Which of 11 crystals of space group R3m has a band gap of 2.200 eV, within 0.080 eV? I calculated the band gap with PBE in SIESTA 5.4.2, one candidate at a time. I used crystal structures that had already been relaxed with PBEsol.

Here is the mean atomic mass of each candidate, known in advance:

| candidate | mean atomic mass (u) |
|---|---|
| Mg3GaInO6 | 32.13 |
| CdSnSeS | 85.54 |
| Mg2ZnCd4Se7 | 79.74 |
| Zn3AlGaO6 | 35.35 |
| Zn3In2O6 | 47.43 |
| K2TaNbO6 | 44.80 |
| AlIn4Sb2P3 | 82.27 |
| Ga4InAs2P3 | 63.65 |
| TaNb2Co8Mo | 77.85 |
| BiFeO3 | 62.56 |
| Mg2Zn3SeS4 | 45.20 |

To pick the next candidate, I leaned on a pattern seen in earlier results for crystals of space group R3m: where the mean atomic mass is higher, the band gap is mostly smaller.

I began with BiFeO3 and got 0.000 eV. That is too low, so next comes a crystal with a lower mean atomic mass: Mg3GaInO6, with 32.13 u. It gives 2.224 eV. This is the crystal I was looking for, and the search ends after two runs.